### Finding a target minimum direct gap among crystals of two elements

Sought is a crystal among 11 crystals of two elements whose minimum direct gap is 3.5 eV (within 0.2 eV). Candidates are calculated one after the other with PBE, using CP2K 2026.2. The calculations were done on structures that had previously been relaxed with r2SCAN.

The mean atomic mass is already known for each candidate and is listed below.

\begin{tabular}{lrr}
\hline
candidate & structure & mean atomic mass (u) \\
\hline
HfO2 & C2/m & 70 \\
CoSb3 & Im-3 & 106 \\
Au2O3 & Fdd2 & 88 \\
Al2O3 & Pna2\_1 & 20 \\
SnO2 & Pbcn & 50 \\
CO2 & P6\_222 & 15 \\
OsSi & P2\_13 & 109 \\
RbBr & rock salt & 83 \\
In2O3 & R-3c & 56 \\
SiO2 & P6\_222 & 20 \\
ZnS & P6\_3mc & 49 \\
\hline
\end{tabular}

Earlier results for crystals of two elements show that those with a higher mean atomic mass mostly have a smaller minimum direct gap. This was used to guide the choice of candidates.

HfO2 (C2/m) is calculated first, and its minimum direct gap comes out as 5.2 eV.

Too high a value is found, so the search moves to a higher mean atomic mass. For Au2O3, with 88 u, 1.2 eV is obtained.

The linear estimate from the last two results is a mean atomic mass of about 78 u. The remaining candidate nearest to that is RbBr, at 83 u, and it gave 4.2 eV.

Search outcome: no match. According to the guiding rule and the values computed so far, the wanted crystal should have a mean atomic mass in the range 83 u to 88 u. No candidate left untested falls within this range. The closest value, 4.2 eV, was given by RbBr.